For Bi2TeSeS (single layer), the biaxial strain in its plane is sought at which the film height equals 7.08 Å to within 0.01 Å. The calculations use PBEsol in GPAW. The runs are restricted to the settings -1.5, -0.75, 0, +0.75 and +1.5 %. Intermediate values cannot be computed.

At 0 %, the first calculation yields 7.13 Å. Since the result lies above the target and the direction is not yet known, a second run is made at +0.75 %, giving 7.07 Å. This agrees with the target of 7.08 Å within the tolerance. The search stops.